This search asks which of 13 films with (110) faces that contain oxygen has a band gap of 5.56 eV, within 0.20 eV. We calculate the band gap with PBEsol in Quantum ESPRESSO, one candidate at a time.

From earlier calculations, the mean nearest-neighbour distance of every candidate is known:

\begin{tabular}{lrrr}
\hline
candidate & crystal structure & film & mean nearest-neighbour distance (Å) \\
\hline
Ba2LiReO6(110) & Fm-3m & 8.6 Å & 2.0537 \\
Ba2LiOsO6(110) & Fm-3m & 5.7 Å & 2.0287 \\
HfSiO4(110) & I4\_1/amd & 9.3 Å & 1.7175 \\
Ba2YTaO6(110) & Fm-3m & 6.0 Å & 2.1051 \\
NiO2(110) & I4/m & 6.7 Å & 1.8350 \\
BeO(110) & P4\_2/mnm & 14.7 Å & 1.5945 \\
NbCoO4(110) & C2/m & 7.2 Å & 1.8432 \\
Nb4WO5(110) & – & 10 Å, W at the surface & 1.9921 \\
ZnBeO2(110) & I-42d & 9.0 Å & 1.6857 \\
AlGaO3(110) & C2/m & 8.7 Å & 1.7925 \\
TiO2(110) & I4\_1/amd & 5.3 Å & 1.8102 \\
Zr2CO(110) & P4/mmm & 9.2 Å & 2.2317 \\
Zn2SO(110) & P4/mmm & 9.5 Å & 2.1765 \\
\hline
\end{tabular}

Earlier results for films with (110) faces that contain oxygen show that those with a larger mean nearest-neighbour distance mostly have a smaller band gap. This guides the choice among the candidates.

1. The search begins with TiO2(110), which gives 2.88 eV.
2. Too low, so we choose BeO(110), whose mean nearest-neighbour distance is smaller at 1.5945 Å. Its result is 5.47 eV.

This crystal reaches the target of 5.56 eV within the tolerance, and the search stops.